## Screening of crystals of space group C2/m for a chosen density

Using CP2K 2026.2 with PBE, density is calculated candidate by candidate to find which of 8 crystals of space group C2/m reaches 4.48 g/cm³ within 0.10 g/cm³. Each candidate's mean atomic mass, available beforehand, is tabulated below.

```
candidate   mean atomic mass (u)
Na2AlCoO4                  24.49
Ti3GeO8                    28.69
Si2C                       22.73
MgZn2Cd2O5                 45.99
Si3GeO8                    23.74
SiGe                       50.36
Ta2NbC3                    81.81
Sc5Al2As7                  57.37
```

The choice of candidates relies on a trend from earlier results for crystals of space group C2/m: a higher mean atomic mass mostly goes with a higher density.

We begin with Si2C, obtaining 2.82 g/cm³. Next is Ti3GeO8, whose mean atomic mass of 28.69 u is higher. Its result is 4.52 g/cm³. At 4.52 g/cm³, the value for Ti3GeO8 satisfies the target.